At what biaxial strain in the (0001) plane does the volume per atom of Ge2Sn2Se3S (R-3m) come to 23.32 Å³, within 0.03 Å³? Calculations with PBEsol in VASP answer this. Values exist only at 0, +0.8, +1.6 and +2.4 %, with no intermediate settings.

At 0 % the result is 23.13 Å³. With the current value too low, the search moves to +0.8 %, because stretching a crystal usually gives it more volume. This setting gives 23.32 Å³. The result matches the target of 23.32 Å³ within the tolerance, so the search ends after two runs.